Strain along [010] under uniaxial stress required for a target density in Sc2GeTe3Se (Imm2)

For Sc2GeTe3Se (Imm2), runs with r2SCAN in GPAW 26.7.0 were used to locate the strain along [010] under uniaxial stress that gives a density of 5.275 g/cm³ ± 0.008 g/cm³. Calculations are available only at the following settings: -1.6, -0.8, 0, +0.8 and +1.6 %.

The search begins at 0 %, where the result is 5.310 g/cm³.

As stretching a crystal usually lowers its density, and the value obtained so far was too high, the search continued with +1.6 %. The result was 5.239 g/cm³.

A straight line through the last two runs reaches the target at about +0.79 %. The nearest available setting is +0.8 %, which gives 5.275 g/cm³.

As the result falls within the tolerance, the search is complete.